Which of these 13 films that contain gallium has a work function of 4.38 eV? We accept anything within 0.03 eV and check candidates one by one with PBEsol calculations in GPAW 26.7.0.

Each candidate's mean nearest-neighbour distance is already known from earlier calculations, and the table collects them:

```json
[
  {"candidate": "NaGa4(100)", "crystal structure": "–", "film": "8 Å, Ga at the surface", "mean nearest-neighbour distance (Å)": 2.69},
  {"candidate": "LiGaAg2(110)", "crystal structure": "Heusler", "film": "4.4 Å", "mean nearest-neighbour distance (Å)": 2.70},
  {"candidate": "NbGa3(100)", "crystal structure": "I4/mmm", "film": "7.5 Å", "mean nearest-neighbour distance (Å)": 2.66},
  {"candidate": "Ga3Os(001)", "crystal structure": "P4_2/mnm", "film": "16.9 Å", "mean nearest-neighbour distance (Å)": 2.46},
  {"candidate": "Al3GaIn(001)", "crystal structure": "–", "film": "12 Å, In at the surface", "mean nearest-neighbour distance (Å)": 2.82},
  {"candidate": "Ca2GaSb(010)", "crystal structure": "Amm2", "film": "4.6 Å", "mean nearest-neighbour distance (Å)": 2.86},
  {"candidate": "Ta3Ga2(100)", "crystal structure": "P4/mbm", "film": "6.9 Å", "mean nearest-neighbour distance (Å)": 2.61},
  {"candidate": "GaIn2(001)", "crystal structure": "I4/mmm", "film": "12.6 Å", "mean nearest-neighbour distance (Å)": 3.08},
  {"candidate": "ScNbGa2(110)", "crystal structure": "P4/mmm", "film": "8.2 Å", "mean nearest-neighbour distance (Å)": 2.81},
  {"candidate": "Hf2GaSi(100)", "crystal structure": "Pmn2_1", "film": "5.6 Å", "mean nearest-neighbour distance (Å)": 2.61},
  {"candidate": "Ga3Fe(001)", "crystal structure": "P4_2/mnm", "film": "9.7 Å", "mean nearest-neighbour distance (Å)": 2.39},
  {"candidate": "Al3Ga2(010)", "crystal structure": "Immm", "film": "4.1 Å", "mean nearest-neighbour distance (Å)": 2.75},
  {"candidate": "Ga6In4Cu5(110)", "crystal structure": "–", "film": "10 Å, In at the surface", "mean nearest-neighbour distance (Å)": 2.49}
]
```

Earlier results give a useful rule for films that contain gallium: where the mean nearest-neighbour distance is larger, the work function is mostly smaller. We let this guide the choice.

We start with LiGaAg2(110), and its work function comes out as 3.78 eV.

As the result falls short of the target, Ga3Fe(001), with a smaller mean nearest-neighbour distance of 2.39 Å, is calculated next and gives 4.53 eV.

If we draw a straight line through the last two points, the target sits near a mean nearest-neighbour distance of 2.45 Å. The nearest remaining candidate is Ga3Os(001), at 2.46 Å, which gives 4.64 eV.

Ga3Os(001) doesn't follow the rule of thumb, since its result lies further from the target. So there is more to it than the mean nearest-neighbour distance. To lower the result, we choose a larger mean nearest-neighbour distance. The candidate Ta3Ga2(100) (2.61 Å) gives 4.39 eV.

That settles it: this is the crystal we were looking for, found after four runs.